# Volume per atom of Mo (bcc) as a function of pressure

The aim is to find the pressure at which Mo (bcc) has a volume per atom of 15.318 Å³, within 0.050 Å³. Method: PBE in SIESTA. The available settings are 0, 5, 10 and 20 GPa, and no others can be run.

Starting at 0 GPa gives 15.857 Å³. The current value is too high. It is known that pressure lowers the volume per atom. This points to 10 GPa, and the run there gives 15.311 Å³. That result is close enough to 15.318 Å³. The search stops after two runs.